### Which of the crystals that contain chlorine has the desired effective hole mass?

Calculations with LDA in FLEUR are used to identify which of 10 crystals that contain chlorine reaches an effective hole mass of 0.99 mₑ, within 0.03 mₑ. The candidates are treated one at a time. Before these calculations, the structures were relaxed with a different method, PBEsol. Previous calculations have established the minimum direct gap of all the candidates, which are summarised in the table below.

```
candidate           minimum direct gap (eV)
NaCl (rock salt)                       4.78
Na4Br3Cl (Pm-3m)                       4.03
BaCl2 (fluorite)                       5.35
AgCl (wurtzite)                        0.89
CsPbBrCl2 (P4/mmm)                     1.47
SrClF (P4/nmm)                         5.58
K3BaSe2Cl (P4/mmm)                     0.85
CaCl2 (fluorite)                       4.51
PbCl2 (fluorite)                       3.73
SrCl2 (fluorite)                       5.13
```

Previous results for crystals that contain chlorine reveal that the minimum direct gap and the effective hole mass tend to rise together, those with a larger minimum direct gap mostly having a larger effective hole mass. This helps to narrow the search.

The search starts with SrClF, which gives 1.41 mₑ.

Since the value is too high, the next candidate should have a smaller minimum direct gap. Na4Br3Cl, with 4.03 eV, gives 0.98 mₑ.

This is the crystal the search was meant to find, and it took two runs to reach it.